**Selection of a crystal by mean nearest-neighbour distance from crystals that contain cadmium**

We sought, among 13 crystals that contain cadmium, a crystal with a mean nearest-neighbour distance of 2.597 Å to within 0.030 Å. Candidates were calculated one after another with PBE+D3(BJ) using Quantum ESPRESSO 7.5.

The mean atomic mass of each candidate is already known and is listed below.

| candidate | structure | mean atomic mass (u) |
|---|---|---|
| CdCl2 | fluorite | 61.10 |
| Cd2TeSe | P-4m2 | 107.85 |
| CdGeCl2O2 | Pmm2 | 47.99 |
| CdSiN2 | P-6m2 | 42.13 |
| CdSi2SnO7 | C2 | 36.30 |
| In2Cd2O5 | P-3m1 | 59.38 |
| CdSnO2 | P4/nmm | 65.78 |
| CdGeBr6 | R3 | 83.06 |
| Cd4TeSeS2 | I-42m | 90.04 |
| CdS | zinc blende | 72.23 |
| CdO | P4_2/mnm | 64.20 |
| Mg2CdCl6 | P-31m | 41.52 |
| Cd4SiSnO8 | F-43m | 51.74 |

Earlier results for crystals that contain cadmium show that those with a higher mean atomic mass mostly have a larger mean nearest-neighbour distance. This trend was used to guide the choice among the candidates.

We began with CdS, for which the mean nearest-neighbour distance is 2.538 Å. The value lies below the target. The next candidate, CdGeBr6, has a higher mean atomic mass of 83.06 u and gives 2.549 Å. Since the result is too low, Cd4TeSeS2, whose mean atomic mass is higher at 90.04 u, was calculated next, giving 2.604 Å. The result lies within the tolerance, and this crystal is therefore the one sought.